## Search among films that contain niobium by electron affinity

Sought is the one among 13 films that contain niobium whose electron affinity equals 2.723 eV within 0.100 eV. Each candidate is calculated in turn with PBEsol using Quantum ESPRESSO 7.5. The table below lists the mean nearest-neighbour distance of each candidate, taken from earlier calculations.

| candidate | crystal structure | film | mean nearest-neighbour distance (Å) |
|---|---|---|---|
| NbCoO4(110) | C2/m | 7.2 Å | 1.8432 |
| NbN(110) | I4_1md | 7.1 Å | 2.1246 |
| Li2TaNbO6(11-20) | R-3 | 7.7 Å | 1.9202 |
| LiNbO3(0001) | R-3 | 9.4 Å | 1.9151 |
| Sc2TaNbO8(001) | Immm | 6.8 Å | 1.9583 |
| ScNbO4(100) | Pmn2_1 | 10.2 Å | 1.9023 |
| Nb2O5(010) | Pmmn | 6.4 Å | 1.8700 |
| LaNbSi2O8(100) | I-4m2 | 3.4 Å | 1.7247 |
| NbSi2C3(11-20) | P3m1 | 6.3 Å | 1.8568 |
| NbAlO4(001) | C2/m | 6.2 Å | 1.8646 |
| LaNbO4(010) | C2/c | 17.1 Å | 1.9574 |
| Ba2LaNbO6(010) | C2/m | 12.1 Å | 2.1530 |
| TiNbO4(010) | Pnc2 | 9.3 Å | 1.8643 |

Earlier results for films that contain niobium show that those with a larger mean nearest-neighbour distance mostly have a smaller electron affinity. This guides the choice of candidates. Starting with NbCoO4(110), the calculation gives 5.524 eV. Too high. Moving to a larger mean nearest-neighbour distance, the next choice is NbN(110) (2.1246 Å), which yields 2.760 eV. The target of 2.723 eV is met within the tolerance by this crystal, and no further candidates are needed.